This search varies the biaxial strain in the (0001) plane for WMoSe2S2 (P3m1). The target is a band gap of 0.720 eV, give or take 0.030 eV. The calculations use GFN1-xTB in tblite. Runs are possible only at 0, +1, +2 and +3 %.

The search begins with a run at +1 %, which gives 0.823 eV.

The value is too high. With one point the direction is unclear. At +2 %, the second run gives 0.663 eV. Between +1 % and +2 % the result passes the target of 0.720 eV. Still, neither setting comes within the tolerance. We report +2 %, with 0.663 eV, as the closest. The target would be reached at about +1.6 % on a straight line between them.